Searching crystals that contain magnesium for a wanted band gap

Using Quantum ESPRESSO 7.5 with LDA, candidates from 13 crystals that contain magnesium are calculated one by one until the band gap matches 1.91 eV within 0.10 eV.

Known from earlier calculations, the volume per atom of each candidate is given in the following table.

```
candidate   structure  volume per atom (Å³)
MgSnN2           P3m1                  13.7
Mg3ZnO4        P4/mmm                   9.1
MgO          wurtzite                  11.4
MgBe2N2         P-3m1                   7.3
Mg2TeSe            Cm                  28.6
Mg2AgAuSb2      P-4m2                  21.8
K2Mg2SbP         Imma                  26.7
Mg2TeSe        P4/mmm                  22.4
Li3Mg           Fm-3m                  18.9
Mg2CdO3         P-3m1                  10.2
MgCdTe2        P4/mmm                  25.7
NaMgAs         P4/nmm                  21.8
MgO            P4/mmm                  15.2
```

For crystals that contain magnesium, the volume per atom and the band gap mostly move in opposite directions in earlier results, with a larger volume per atom going with a smaller band gap. The choice below follows this. We start with K2Mg2SbP. Its band gap comes out as 1.54 eV. With the value below the target, Mg2TeSe (P4/mmm) is chosen for its smaller volume per atom of 22.4 Å³. It yields 0.59 eV. For Mg2TeSe (P4/mmm), the value moved the wrong way. The volume per atom alone does not decide the outcome, so we keep going. With the value below the target, MgO (P4/mmm) is chosen for its smaller volume per atom of 15.2 Å³. It yields 1.85 eV. The search among the candidates therefore ends with this crystal, whose result lies within the tolerance.